## Setting share of Hg replaced by Mg to reach a chosen density in LiHg (CsCl type)

This brief records a search for the share of Hg replaced by Mg that brings the density of LiHg (CsCl type) to 5.4 g/cm³, to within 0.4 g/cm³, using PBE as implemented in VASP. The admissible settings are limited to 0, 25, 50, 75 and 100 %.

The run at 100 % returns 1.3 g/cm³.
An extreme setting was used for the first run, and the resulting value fell short of the target. The remaining settings all lie on one side of it. Of these, 50 % came next and gave 5.2 g/cm³.
With 5.2 g/cm³ at 50 %, the requirement is satisfied. In all, two runs were made.